The question is which of 9 crystals that contain tantalum has a formation energy of -2.552 eV/atom, within 0.070 eV/atom. We calculate the formation energy with PBE in Quantum ESPRESSO, one candidate at a time. The candidates and their known mean atomic mass are listed in the table.

| candidate | mean atomic mass (u) |
|---|---|
| HfTaNb2MoC5 (Imm2) | 70 |
| Ta3Nb2VN6 (P31m) | 72 |
| TaAlPb2O6 (Pmm2) | 72 |
| TaVO4 (Cmmm) | 49 |
| Ta3W (P4/mmm) | 182 |
| Ta2PN2Cl (Pc) | 76 |
| Ta2WCN2 (Amm2) | 98 |
| Ti2TaCo3Ge3 (Amm2) | 75 |
| TaNbN2 (P3m1) | 75 |

A useful guide comes from earlier results for crystals that contain tantalum: where the mean atomic mass is higher, the formation energy is mostly higher as well.

1. The search begins with HfTaNb2MoC5, with a formation energy of -0.564 eV/atom.
2. The result is above the target, which points to a crystal with a lower mean atomic mass. Next is TaVO4 (49 u), giving -2.567 eV/atom.

The result lies close enough to -2.552 eV/atom, which makes this crystal the one we wanted. The search ended after two runs.